### Which of the films with (10-10) faces has the surface energy we want

Take 14 films with (10-10) faces. We're looking for a surface energy of 1.63 J/m², to within 0.10 J/m². We compute one candidate at a time, with r2SCAN in the unnamed code.

First, the mean nearest-neighbour distance of each candidate. These come from earlier calculations.

```
candidate	crystal structure	film	mean nearest-neighbour distance (Å)
Mg2Zn3CdO6(10-10)	P31m	9.9 Å	1.94
Ca3Ag3SbAs2(10-10)	P-62m	18.7 Å	2.82
MgZn3Cd2O6(10-10)	P31m	5.1 Å	1.94
Ni2Cu7(10-10)	P-31m	11.2 Å	2.44
V2AlC(10-10)	P6_3/mmc	5.0 Å	2.15
MgGa3Ni4(10-10)	R-3m	5.9 Å	2.40
InP(10-10)	wurtzite	7.1 Å	2.50
MgZnO2(10-10)	R-3m	5.2 Å	1.91
TaMo3N4(10-10)	P-3m1	9.9 Å	2.13
Re2C(10-10)	P6_3/mmc	9.9 Å	2.11
CdSe(10-10)	wurtzite	15.2 Å	2.61
BaMo3Se3(10-10)	P6_3/m	7.7 Å	2.72
CdS(10-10)	wurtzite	14.6 Å	2.50
Ag2Pd7(10-10)	P-31m	8.3 Å	2.70
```

Earlier results on films with (10-10) faces tell us something. Mean nearest-neighbour distances and surface energies mostly move in opposite directions there. A larger mean nearest-neighbour distance points to a lower surface energy. That guides the search.

1. Start with CdSe(10-10). It comes out at 0.33 J/m².
2. The value is too low, so we move to a smaller mean nearest-neighbour distance. We take V2AlC(10-10) (2.15 Å) and get 2.99 J/m².
3. Linear estimate: a mean nearest-neighbour distance of about 2.39 Å. Closest remaining: MgGa3Ni4(10-10), at 2.40 Å. Value: 1.65 J/m².

That is within the tolerance of the target. So we have found it, after three runs.